We want to find the biaxial strain in the (11-20) plane that brings the volume per atom of Al2FeCoAs2 (R-3m) to 14.719 Å³, within 0.030 Å³. The volume per atom is calculated with PBE, using GPAW 26.7.0. Only the settings -2, -1, 0, +1 and +2 % can be used for the calculations.

A first run at 0 % gives 15.040 Å³. The value so far is too high. Since stretching a crystal usually gives it more volume, the next run moves to -2 %, which gives 14.729 Å³. This is within the tolerance, so the search ends here after two runs.